### Finding the strain along [010] under uniaxial stress that gives CdPb5Te6 (C2/m) a chosen mean nearest-neighbour distance

For CdPb5Te6 (C2/m), the mean nearest-neighbour distance should reach 3.1766 Å, within 0.0010 Å. The task is to find the strain along [010] under uniaxial stress at which this happens. Each run is a PBE calculation in Quantum ESPRESSO. Results can be computed for 0, +1.5, +3 and +4.5 %, but not for any other setting.

The first calculation is at +1.5 %. The result is 3.1963 Å. This is too high. One result is not enough to tell which way to change the setting. I therefore tried 0 %, which gives 3.1970 Å. The last change took the value further from the target. The next setting, +3 %, lies in the opposite direction. It gives 3.1870 Å. The result is closer to the target, but not close enough. I continued in the same direction to +4.5 %. There the result is 3.1766 Å. This is within the tolerance. The search is complete.